Our aim was to find a candidate among 10 crystals that contain tin with a volume per atom within 0.3 Å³ of 17.8 Å³. The calculations were done one crystal at a time in MACE 0.3.16 with MACE-MPA-0. Here is the mean atomic mass of each candidate, which is known before the search starts.

```
candidate    structure  mean atomic mass (u)
KSn2BiO6          Pmm2                  58.1
CrSn2           P6_422                  96.5
Mn2CoSn          F-43m                  71.9
SrSnO3            Imma                  50.9
Zr4Zn3SnO12       Im-3                  43.6
BeSnSe2           R-3m                  71.4
SrTiSnPbS6       F-43m                  65.4
InAg6Sn          P-6m2                 110.1
WSnO5             Amm2                  54.6
SnN          rock salt                  66.4
```

To pick candidates, we used a trend from earlier results for crystals that contain tin. There, a higher mean atomic mass mostly comes with a larger volume per atom. First we calculated SrSnO3: 13.7 Å³. This is too low, so next we tried a crystal with a higher mean atomic mass: Mn2CoSn, whose mean atomic mass is 71.9 u. It gives 13.8 Å³. The result is too low. CrSn2, with a mean atomic mass of 96.5 u, is a candidate with a higher mean atomic mass, and it gives 22.0 Å³. We made three runs in total and did not find the crystal we were after. From what we have seen so far, and following the rule that guided the search, its mean atomic mass should be somewhere between 71.9 u and 96.5 u. Unfortunately, no candidate we have not tried yet lies between those two values. The best we managed was 13.8 Å³, for Mn2CoSn.